# Target band gap: a search over crystals that contain zinc

We searched 10 crystals that contain zinc for a band gap of 0.6 eV within 0.1 eV, calculating one candidate at a time with RPBE+U in VASP 6.6.1. Structures were relaxed beforehand with PBE.

The known mean atomic mass of each candidate:

```
candidate            mean atomic mass (u)
Zn3Al2GaTl3O12 (Cm)                  53.6
ZnGaTlO4 (R3m)                       57.6
ZnSnO2 (P3m1)                        54.0
ZnCdO2 (P3m1)                        52.4
ZnAlTlO4 (R3m)                       51.5
Cs2ZnMoF6 (Fm-3m)                    54.1
Zn3AlGa2Tl3O12 (Cm)                  55.6
ZnHgO2 (P3m1)                        74.5
MgZnO2 (P3m1)                        30.4
Mg3Zn4CdO8 (Pm)                      35.9
```

The choice is guided by earlier results for crystals that contain zinc: where the mean atomic mass is higher, the band gap is mostly smaller.

1. The first candidate is Zn3Al2GaTl3O12, with a band gap of 0.9 eV.
2. Since the value is too high, we pick ZnGaTlO4 with its higher mean atomic mass (57.6 u) and obtain 0.6 eV.

That is within tolerance. This crystal is the one looked for, and the search ends.